A survey of crystals of space group I4mm in pursuit of a target Fermi velocity

Calculations with PBE in FLEUR MaX-R8.1 are used to identify which of 13 crystals of space group I4mm reaches a Fermi velocity of 1.852 ×10⁵ m/s, within 0.100 ×10⁵ m/s. The candidates are treated one at a time. As a guide, the following table gives the mean atomic mass of each crystal, already known.

```
candidate	mean atomic mass (u)
CoNiPt	104.24
CuSnO2	53.56
CoPdPt	120.14
FeCoPt	103.29
TaSiGe	93.89
MnCoPd	73.43
WSiGe	94.85
AlCoNi	48.20
CoNiPd	74.68
CoNiCu	60.39
FeCoPd	73.73
NiCuRu	74.44
CoCuPt	105.85
```

Previous results for crystals of space group I4mm reveal that the mean atomic mass and the Fermi velocity tend to rise together, those with a higher mean atomic mass mostly having a higher Fermi velocity. This helps to narrow the search.

The search starts with NiCuRu, which gives 2.728 ×10⁵ m/s.

Since the value is too high, the next candidate should have a lower mean atomic mass. CoNiCu, with 60.39 u, gives 3.099 ×10⁵ m/s.

Contrary to expectation, CoNiCu lies further from the target. The mean atomic mass alone does not decide the outcome, and the search goes on. With the value above the target, AlCoNi is chosen for its lower mean atomic mass of 48.20 u. Its result is 1.821 ×10⁵ m/s.

This crystal fulfils the requirement, and no further candidates need to be examined.